There are 10 crystals of four elements to choose from, and the goal is an effective electron mass of 0.26 mₑ within 0.01 mₑ. Candidates are calculated in turn with PBEsol in Quantum ESPRESSO.

Earlier calculations give the minimum direct gap for every candidate, listed below.

\begin{tabular}{lr}
\hline
candidate & minimum direct gap (eV) \\
\hline
Sr2Ca2As2O (Cmm2) & 1.244 \\
Y6ScInN8 (P2/m) & 0.407 \\
ScIn3Cd2O8 (R-3m) & 1.498 \\
Sc2AlGaS6 (Cm) & 0.776 \\
Sc2SeSO (P6\_3mc) & 1.304 \\
CsNaH2O2 (Pm) & 2.615 \\
YAl2InN4 (C2/m) & 1.985 \\
BeCdSeS (Pmm2) & 1.476 \\
BaZrB2O6 (R-3) & 4.330 \\
BaHfSO2 (P4/mmm) & 2.433 \\
\hline
\end{tabular}

The choice follows a trend seen in earlier results for crystals of four elements: those with a larger minimum direct gap mostly have a larger effective electron mass as well.

1. First up is CsNaH2O2. Its effective electron mass comes out at 0.49 mₑ.
2. The result is above the target, so I moved to a crystal with a smaller minimum direct gap, namely YAl2InN4 at 1.985 eV. It gives 0.50 mₑ.
3. The result for YAl2InN4 moved away from the target, against the rule of thumb, so the minimum direct gap is not all that matters here. The search goes on. To bring the value down, the next candidate has a smaller minimum direct gap: Sr2Ca2As2O (1.244 eV). The result is 0.26 mₑ.

The value is acceptably close to 0.26 mₑ, which makes this crystal the answer.